InCuSeS (I2_12_12_1): biaxial strain in the (001) plane required for a given density

Calculations with LDA in VASP were used to find at which biaxial strain in the (001) plane the density of InCuSeS (I2_12_12_1) came to 5.64 g/cm³, within 0.01 g/cm³. The runs were restricted to the following settings: -4.5, -3, -1.5 and 0 %.

At -1.5 %, the starting point, the result was 5.58 g/cm³.

The result up to this point was too low. Because stretching a crystal usually lowers its density, the setting was changed to -3 %. This gave 5.64 g/cm³. The target of 5.64 g/cm³ was thereby met within the tolerance, and the search ended after two runs.